### Picking one of the crystals that contain tantalum by its elastic constant C11

We have 13 crystals that contain tantalum. We want one with an elastic constant C11 of 468 GPa, give or take 10 GPa. Each candidate is calculated in turn with r2SCAN in VASP. Earlier calculations give the volume per atom of each candidate. The table lists these values.

```
candidate                 volume per atom (Å³)
TaAl3 (I4/mmm)                           15.62
KTaO3 (cubic perovskite)                 12.76
HfTaC2 (P4/mmm)                          11.71
TaFe2W (Heusler)                         13.98
TaB2 (P6/mmm)                             9.14
ZrTaC2 (P4/mmm)                          12.00
Ta3AlC (Pm-3m)                           15.59
Rb2TaNbO6 (Fm-3m)                        13.19
TaPd (P4/mmm)                            16.11
TaMo3C4 (Pm-3m)                          10.57
TaAs (rock salt)                         18.01
TaP (WC type)                            15.80
BaTaNO2 (P4/mmm)                         13.84
```

The trend holds within crystals that contain tantalum. Earlier results link a larger volume per atom to a lower elastic constant C11 in most cases. So the volume per atom guides the choice.

We start with HfTaC2. The result is 580 GPa. The result is too high. BaTaNO2 has a larger volume per atom, namely 13.84 Å³. It comes out at 380 GPa. The linear estimate from the last two results is a volume per atom of about 12.90 Å³. Among the remaining candidates, KTaO3 is nearest, with 12.76 Å³. The result is 463 GPa. This crystal is the one sought. The search took three runs.